We determine, through calculations with PBE in ABINIT, the pressure at which the density of GaBP2 (P-4m2) equals 3.857 g/cm³ within 0.007 g/cm³. Runs were possible at 0, 1.5, 3 and 4.5 GPa and at no other settings, which limits the question to these points.

At 1.5 GPa, the initial run gives 3.761 g/cm³.

The value so far was too low. Because pressure raises the density, the next run used 4.5 GPa, which gave 3.856 g/cm³.

The value is therefore acceptable, and the search concludes after two runs in total.